This section asks one question. What biaxial strain in the (0001) plane gives AlInAsP (R3m) a minimum direct gap of 1.093 eV, within 0.020 eV? Runs with PBEsol in Quantum ESPRESSO settle it. We can compute results at 0, +1, +2 and +3 %, and at no other setting.

We start at 0 %. The result is 1.148 eV.

The search started from an extreme setting. That run gave a value that was too high. All remaining settings therefore lie on one side. The next choice was +2 %, which gave 0.943 eV.

A straight line through the last two runs reaches the target at about +0.5 %. The nearest available setting is +1 %. It gives 1.087 eV.

The result lies within the tolerance. No further runs are needed.

Each run is listed in the table below, in sequence.

```
strain (%)  minimum direct gap (eV)
0                             1.148
2                             0.943
1                             1.087
```